The task is to find the biaxial strain in the (0001) plane that brings the in-plane stress of Al2Co2Cu3 (R3m) to −2.6 GPa, within 0.2 GPa. Each run is a calculation with PET-OMat-S in UPET 0.3.1. The choice of setting is limited. A run can be made at -1, -0.5, +0.5 and +1 % only.

The search starts at +0.5 %, which gives 1.2 GPa. The current value is too high. We recall that more stretching needs more tensile stress. This points to −0.5 % as the next setting, and the calculation gives −1.3 GPa.

On a linear estimate, the target lies at about −1.02 %. The nearest setting we can use is −1 %. There the value is −2.7 GPa. This lies within the tolerance of the target, so the search ends.